Target: band gap of 4.773 eV ± 0.090 eV among 12 crystals that contain sulfur. Candidates are calculated one by one with G0W0@PBE in ABINIT 10.8.3. The calculations used structures previously relaxed with PBEsol. The mean atomic mass is already known for every candidate:

```
candidate  structure  mean atomic mass (u)
RbNaS         P4/nmm                  46.8
Ba3SeS2        P-6m2                  92.5
MgCd2SeS2       P3m1                  65.4
BaS        rock salt                  84.7
Mg3Te2S         P3m1                  60.0
SrS        rock salt                  59.8
SiS2           I-42d                  30.7
MgCd2S3         P3m1                  57.6
BaCa2S3        P-3m1                  52.3
ZnHgS2          P3m1                  82.5
Li2S        P6_3/mmc                  15.3
LaSF          P4/nmm                  63.3
```

For crystals that contain sulfur, earlier results link mean atomic mass and band gap: where the mean atomic mass is higher, the band gap is mostly smaller. This sets the order of the search.

First candidate: Mg3Te2S, band gap 2.882 eV.

Too low. Li2S, whose mean atomic mass is 15.3 u, is lower in mean atomic mass and gives 4.799 eV.

This crystal matches the target within the tolerance, which ends the search after two runs.